At which share of Mg replaced by Li does the density of Mg (hcp) come to 0.59 g/cm³, within 0.06 g/cm³? We find out with PET-OMAD-S in UPET. The runs exist for 0, 12.5, 62.5, 87.5 and 100 %, and for no other settings.

The search starts at 0 %, with a result of 1.80 g/cm³. The first run used a setting at one end of the range and gave a value that is too high. Only settings on one side remain. The next run therefore uses 62.5 %, which gives 1.12 g/cm³.

The last step goes the right way but not far enough. We move on to 87.5 %. It gives 0.75 g/cm³. A straight line through the last two runs reaches the target at about 98 %. The nearest available setting is 100 %. It gives 0.57 g/cm³. This lies within the tolerance of the target, so the search ends.